Among 11 crystals of 5 elements, which one has a band gap of 4.3 eV, within 0.2 eV? Calculations with mBJ in VASP check one candidate at a time. The crystal structures were relaxed beforehand with a different method, PBE.

The table below gives the known mean atomic mass of each candidate.

| candidate | structure | mean atomic mass (u) |
|---|---|---|
| BaSrZn2N2F2 | P2_1/m | 53 |
| Cd5HgTe2SeS3 | Pm | 99 |
| AlGa2InSbAs3 | Cm | 78 |
| RbZn2BO3F2 | R32 | 35 |
| ScAlGa6In4N12 | Cm | 47 |
| CsKNaScF6 | Pmmm | 35 |
| HfSiGeSnO8 | Imm2 | 44 |
| RbCd2BO3F2 | R32 | 45 |
| BaCSNCl | P2_1/m | 46 |
| LuScTaNbO8 | P2 | 52 |
| Ga4Ag4TeSeS6 | P1 | 69 |

We choose by mean atomic mass. For crystals of 5 elements, a higher mean atomic mass has mostly gone with a smaller band gap.

Start with RbCd2BO3F2. The result is 5.3 eV.

This is too high, so we need a higher mean atomic mass. LuScTaNbO8 has 52 u. Its result is 4.4 eV.

The result meets 4.3 eV. This is the crystal we sought, found after two runs.